**Finding a crystal with a given effective electron mass among crystals of 5 elements**

The search runs over 8 crystals of 5 elements. The target effective electron mass is 1.5 mₑ, within 0.1 mₑ. One candidate at a time gets a PBEsol calculation in Quantum ESPRESSO. We start from what earlier calculations give us. That is the band gap of every candidate, listed below.

| candidate | structure | band gap (eV) |
|---|---|---|
| MgZn2CdSe2S2 | P2 | 1.5 |
| Ba3TaGa3Si2O14 | P321 | 3.9 |
| Zn2Be2Te2SeS | P3m1 | 1.0 |
| ZrHfSiGeO8 | I-4 | 4.3 |
| SrLiZrNbO6 | F-43m | 2.4 |
| Cs2NaLiH4O4 | Cm | 2.9 |
| Li3AlGa2S3O3 | P1 | 2.4 |
| BaSr2CaZr4O12 | Imm2 | 3.5 |

For crystals of 5 elements, a larger band gap mostly goes with a larger effective electron mass. That is what earlier results show. So it guides which candidate we pick.

We start with BaSr2CaZr4O12. The result is 0.7 mₑ.

Below target. We go to ZrHfSiGeO8, with its larger band gap of 4.3 eV, and get 1.5 mₑ.

That is close enough to the target. This crystal is the one, and it took two runs to find.